At which biaxial strain in its plane does the ionisation energy of WMoSe4 (single layer) come to 5.733 eV, to within 0.009 eV? Calculations with HSE06 in VASP are used to find out. All calculations used geometries relaxed beforehand with PBE. Permitted settings for the runs: -2, -1, 0, +1 and +2 %.

The first run, at -2 %, gives 5.553 eV. Because the first run was made at an end setting and gave a value below the target, the search can continue on one side only. The next run uses -1 % and gives 5.592 eV. A straight line through the last two runs reaches the target at about +2.6 %. The nearest available setting is +2 %, which gives 5.733 eV. This meets the target of 5.733 eV within the tolerance, and the search stops here.

The runs described above are listed below in the order in which they were performed.

| strain (%) | ionisation energy (eV) |
|---|---|
| -2 | 5.553 |
| -1 | 5.592 |
| 2 | 5.733 |